For InGaZnO4 (R3m), the strain along [0001] under uniaxial stress is changed until the mean nearest-neighbour distance comes to 1.9554 Å, within 0.0009 Å. Method: PET-OMAD-S+D3(BJ). Program: UPET. Runs are available only at -3.6, -2.4, -1.2 and 0 %.

At −1.2 %, the first run gives 1.9690 Å. The value is too high, and stretching a crystal usually moves its atoms apart. So −3.6 % comes next. It gives 1.9559 Å. That is close enough to 1.9554 Å. Search done after two runs.